## Minimum direct gap of crystals that contain nitrogen: locating a target value

Among 9 crystals that contain nitrogen, we look for one with a minimum direct gap of 1.59 eV, to within 0.10 eV. Candidates are calculated one after another with HSE06 in the unnamed code.

Previous calculations provide the volume per atom of all candidates. They are collected in the following table.

| candidate | structure | volume per atom (Å³) |
|---|---|---|
| Zn2GaNO2 | Cmc2_1 | 11.8 |
| Y3Sc2AlN6 | C2/m | 12.5 |
| Ga3As2N | I-4m2 | 18.4 |
| Lu3Si5N9O | Pbcm | 11.6 |
| BeGeN2 | I-42d | 9.1 |
| YN | rock salt | 14.5 |
| Y2C3N6 | C2/m | 12.7 |
| AlIn3N4 | P-43m | 14.0 |
| Ga3PN2 | Cmc2_1 | 13.9 |

Among crystals that contain nitrogen, a larger volume per atom has mostly gone with a smaller minimum direct gap in earlier results. The search uses this as a guide. The search begins with Zn2GaNO2, which gives 2.60 eV. The value is above the target. The next candidate, Ga3PN2, has a larger volume per atom of 13.9 Å³ and yields 2.90 eV. Contrary to the rule of thumb, Ga3PN2 lies further from the target. Hence the volume per atom does not decide alone, and the search goes on. Since the value exceeds the target, we move to a larger volume per atom and take YN, whose volume per atom is 14.5 Å³. The result is 1.54 eV. The result is within the tolerance, so this is the crystal that was looked for.